Finding the number of layers that sets the band gap of GeC (P6_3/mmc)

The question is at which number of layers the band gap of GeC (P6_3/mmc) reaches 1.853 eV, within 0.080 eV. Calculations with HSE06 in VASP 6.6.1 answer it. Before these calculations, all structures had been relaxed with rev-vdW-DF2. Runs are available only at 1, 2, 3 and 5 layers.

The first run, at 1 layer, gives 2.885 eV. The starting setting was the most extreme one available. Its value exceeded the target. Settings on the far side do not exist, so the search moved the other way. With 3 layers, the value is 1.433 eV.

The target falls between the values at 1 layer and 3 layers. A run at 2 layers gives 1.824 eV. The search finished after three runs. The last result is within the tolerance.